The question for Sn (diamond) is which pressure gives a maximum zone-centre phonon frequency without LO shift of 194.0 cm⁻¹ within 1.0 cm⁻¹. Runs with PBEsol in Quantum ESPRESSO settle it. Only the settings 0, 2, 4 and 6 GPa can be computed, and the search is restricted to them.

A first run at 4 GPa yields 203.5 cm⁻¹.
The first value is too high, and one point gives no direction. The run at 6 GPa returns 212.2 cm⁻¹.
The straight line through the last two results meets the target at roughly 1.8 GPa. Running at the nearest setting, 2 GPa, gives 193.6 cm⁻¹.
The result is close enough to 194.0 cm⁻¹, and no further runs are needed.